This part of the work searches over pressure for Zn2TeS (P3m1) until its lattice parameter c matches 6.5294 Å to within 0.0050 Å, using LDA calculations in SIESTA. Only 0, 0.5, 1 and 2 GPa are open to us as settings for the runs.

We started at 0 GPa and got 6.5637 Å. So far the result is too high. Since pressure usually shortens the lattice parameters, we moved to 1 GPa next, and that gave 6.5386 Å. Since the last step was in the right direction but too short, we pushed on to 2 GPa, which gives 6.5153 Å. We have run out of settings to try. 1 GPa and 2 GPa sit next to each other and their results straddle 6.5294 Å, but neither is close enough. The better of the two is 1 GPa, giving 6.5386 Å. A linear estimate places the target near 1.39 GPa.